## The density of crystals that contain zinc: a search for a wanted value

Which of these 11 crystals that contain zinc has a density of 5.12 g/cm³, within 0.05 g/cm³? To find out, we calculate the density candidate by candidate, with PBEsol in the unnamed plane-wave code. The following table shows the mean atomic mass for all candidates, taken as known.

```json
[
  {"candidate": "ZnInAsSe", "structure": "R3m", "mean atomic mass (u)": 83.5},
  {"candidate": "Zn2GeSnAs4", "structure": "I-4", "mean atomic mass (u)": 77.7},
  {"candidate": "MgZn5Cd2O8", "structure": "P3m1", "mean atomic mass (u)": 44.0},
  {"candidate": "Mg2ZnHgTe3S", "structure": "Cm", "mean atomic mass (u)": 91.2},
  {"candidate": "Zn2Si2AsP3", "structure": "C2", "mean atomic mass (u)": 44.3},
  {"candidate": "ZnCd3HgS5", "structure": "Cm", "mean atomic mass (u)": 76.3},
  {"candidate": "ZnCd3Te4", "structure": "P-43m", "mean atomic mass (u)": 114.1},
  {"candidate": "Zn2CdHgTe4", "structure": "R3m", "mean atomic mass (u)": 119.3},
  {"candidate": "La2ZnPd2Sn", "structure": "Pc", "mean atomic mass (u)": 112.5},
  {"candidate": "Zn2TeSe", "structure": "Cm", "mean atomic mass (u)": 84.3},
  {"candidate": "ZnCd4TeS4", "structure": "I-4m2", "mean atomic mass (u)": 77.1}
]
```

The choice is guided by what earlier results show for crystals that contain zinc. Within this group, a higher mean atomic mass mostly comes with a higher density.

We begin with Zn2CdHgTe4, which gives 6.38 g/cm³.

That lies above the target, so we look for a lower mean atomic mass. The choice is Mg2ZnHgTe3S, whose mean atomic mass is 91.2 u, and the result is 5.16 g/cm³.

With this, the target of 5.12 g/cm³ is met, and the search among the crystals ends.